## Reaching a set density in Ga2AsP (Pmn2_1) by varying the biaxial strain in the (001) plane

The question is which biaxial strain in the (001) plane gives Ga2AsP (Pmn2_1) a density of 4.688 g/cm³, to within 0.010 g/cm³. I answered it with PET-OMat-S calculations in UPET. Runs are only available at -2, -1, 0, +1 and +2 %.

At +1 % the result is 4.523 g/cm³.

Since stretching a crystal usually lowers its density and the value so far is too low, 0 % is the next setting to try. It gives 4.573 g/cm³.

A linear estimate from the last two runs points to about -2.3 %, so I ran the nearest setting, -2 %: 4.682 g/cm³.

This is within the tolerance, and the search is done.